# Which pressure gives W5Mo3 (P2) the volume per atom we want?

At which pressure does the volume per atom of W5Mo3 (P2) reach 15.61 Å³, within 0.04 Å³? I answer this with PBE calculations in VASP. For this exercise, runs are possible at 0, 4, 8, 12 and 16 GPa only.

Starting at 16 GPa, I obtain 15.25 Å³.

The value so far is too low. Since pressure lowers the volume per atom, I know which side to search on, and I try 8 GPa next. It gives 15.62 Å³. Close enough: the search finishes here, after two runs in total.